Using GFN1-xTB in tblite 0.8.0, we look for the strain along [001] under uniaxial stress at which the density of Ti4CN3 (P4/mmm) equals 5.485 g/cm³ to within 0.005 g/cm³. We can run the calculation at -2, -1, 0, +1 and +2 %, and at no other setting.

At 0 %, the first calculation gives 5.440 g/cm³. The result so far is too low, and stretching a crystal usually lowers its density. On that basis the search continues with -1 %, which returns 5.462 g/cm³. The last two points, joined by a straight line, suggest about -2.0 %. We take the nearest available setting, -2 %, which gives 5.484 g/cm³. The result lies within the tolerance, which completes the search after three runs.